For Mg3CO (Cmme), the pressure was sought at which the lattice parameter a equalled 7.14 Å to within 0.01 Å. The lattice parameter a was calculated with LDA using SIESTA 5.4.2. Runs were possible only at the following settings: 0, 4, 8 and 16 GPa.

The search began at 0 GPa, where the result was 7.22 Å. The current value was too high, and because pressure usually shortens the lattice parameters, the search turned to the side this implied. At 4 GPa the result was 7.14 Å. As this was within the tolerance, the search stopped at that point.